### Which of the crystals of space group Amm2 has the wanted transverse speed of sound?

Which of 12 crystals of space group Amm2 has a transverse speed of sound of 2.349 km/s, to within 0.200 km/s? We calculate the transverse speed of sound for one candidate at a time, using r2SCAN in VASP. We start from what earlier calculations have already established, namely the mean nearest-neighbour distance of each candidate, given in the table that follows.

| candidate | mean nearest-neighbour distance (Å) |
|---|---|
| B4AsP3 | 1.9702 |
| Cd4SeS3 | 2.5603 |
| SiGe7 | 2.4304 |
| In4As3P | 2.6040 |
| ZrTiAl4O10 | 1.8664 |
| HfPN3 | 1.7232 |
| Si5Ge2Sn | 2.4004 |
| AlIn3O4 | 2.0099 |
| AlGa3SbP3 | 2.4012 |
| GaIn3Sb4 | 2.7544 |
| AlB3As4 | 2.1320 |
| AlB3P4 | 2.0265 |

For crystals of space group Amm2, earlier results indicate that mean nearest-neighbour distance and transverse speed of sound mostly run against each other. A larger mean nearest-neighbour distance tends to mean a smaller value of transverse speed of sound, and we let this steer the search.

1. The first candidate is ZrTiAl4O10, and its transverse speed of sound comes out as 4.756 km/s.
2. The value lies above the target, so the next candidate should have a larger mean nearest-neighbour distance. We take Si5Ge2Sn, with 2.4004 Å, and obtain 3.902 km/s.
3. Since the result is too high, we choose GaIn3Sb4, whose mean nearest-neighbour distance of 2.7544 Å is larger. The calculation gives 2.070 km/s.
4. From a linear estimate through the last two results, the target should lie at a mean nearest-neighbour distance near 2.7005 Å. Of the candidates still open, In4As3P at 2.6040 Å is nearest. It gives 2.381 km/s.

With this result the search ends, since the crystal matches the target of 2.349 km/s.